The goal is a minimum direct gap of 1.446 eV, with a tolerance of 0.050 eV. We go through 9 crystals that contain oxygen one at a time and calculate the minimum direct gap with PBEsol in CP2K. A relaxation with rev-vdW-DF2 precedes these calculations and supplies the crystal structures. Below, each candidate appears with its known mean atomic mass.

```
candidate  structure  mean atomic mass (u)
ZnGeSn2O4         Cm                  54.9
CdSn3O4         P4mm                  66.6
MgSn3O4         P4mm                  55.6
Ge5O6         P2_1/c                  41.7
GeSn3O4         P4mm                  61.6
Sn5O6         P2_1/c                  62.7
Pt3GeO4           Cm                  90.2
Sb2TeO2          R3m                  80.6
As2TeO2          R3m                  61.9
```

Among crystals that contain oxygen, a higher mean atomic mass mostly goes with a smaller minimum direct gap, according to earlier results. The search uses this to choose among the candidates. First, we calculate CdSn3O4 and obtain 1.246 eV. The result lies below the target. We move to a lower mean atomic mass and take GeSn3O4 (61.6 u), which yields 1.475 eV. This crystal matches the target of 1.446 eV, so no further candidate is needed.